Calculations with PBEsol in Quantum ESPRESSO 7.5 were used to find the pressure at which the density of AlAs (zinc blende) came to 3.77 g/cm³, to within 0.01 g/cm³. Runs were available for 0, 1.5, 3, 4.5 and 6 GPa, and only for these.

At 4.5 GPa, the starting point, the result was 3.90 g/cm³. 1.5 GPa was run next and gave 3.77 g/cm³. It lay on the side indicated by physics, since pressure raises the density and the value so far had been too high. The search ended here, since the result was within the tolerance.